We looked for the biaxial strain in the (001) plane that brings the basal-plane product of resistivity and mean free path of TiAl3 (I4/mmm) to 14.152 ×10⁻¹⁶ Ω m², with a tolerance of 0.009 ×10⁻¹⁶ Ω m², using PBEsol in the unnamed code. The calculations could be done at -0.75, 0, +0.75 and +1.5 % only.

The run at 0 % comes out at 13.980 ×10⁻¹⁶ Ω m². This is lower than we want, and we need a second point to see which way to go. At +0.75 % we get 14.114 ×10⁻¹⁶ Ω m². We moved in the right direction, just not far enough. Going on to +1.5 % gives 14.156 ×10⁻¹⁶ Ω m². This is close enough to 14.152 ×10⁻¹⁶ Ω m², and we are done after three runs. Between the runs we made, exactly 14.152 ×10⁻¹⁶ Ω m² should be reached near +1.429 %.